## A target longitudinal speed of sound among crystals of space group P3m1

We calculate the longitudinal speed of sound of 15 crystals of space group P3m1 one by one with r2SCAN+rVV10 in the unnamed code until one reaches 6.7 km/s within 0.2 km/s. The table below collects the mean nearest-neighbour distance of every candidate from earlier calculations.

| candidate | mean nearest-neighbour distance (Å) |
|---|---|
| Sn3TeSeS | 2.919 |
| Pb3TeSeS | 3.058 |
| Zn2TeSe | 2.494 |
| GeSn2Se2S | 2.748 |
| Al3NiPt | 2.468 |
| In3As2P | 2.590 |
| AlGa5N6 | 1.926 |
| In2SbP | 2.624 |
| Al3As2P | 2.409 |
| Cd2TeSe | 2.689 |
| YScInN3 | 2.313 |
| GaAlN2 | 1.903 |
| YAlInN3 | 2.236 |
| In2AsP | 2.573 |
| YGaInN3 | 2.269 |

Earlier results for crystals of space group P3m1 show that those with a larger mean nearest-neighbour distance mostly have a lower longitudinal speed of sound. This guides the choice of candidates.

For the first candidate, GeSn2Se2S, the calculation yields 3.5 km/s. We continue with YAlInN3, whose mean nearest-neighbour distance is smaller at 2.236 Å, because the last result is too low. This yields 7.2 km/s. A straight line through the last two results puts the target at a mean nearest-neighbour distance of about 2.305 Å. Of the remaining candidates, YScInN3 comes closest, with 2.313 Å, and gives 7.4 km/s. The rule of thumb fails for YScInN3, whose result moves away from the target. Other factors besides the mean nearest-neighbour distance play a part. Since the result is too high, the next candidate has a larger mean nearest-neighbour distance. We choose Al3As2P (2.409 Å) and obtain 6.6 km/s. The value lies within the tolerance, so this is the crystal in question and no further candidates need checking.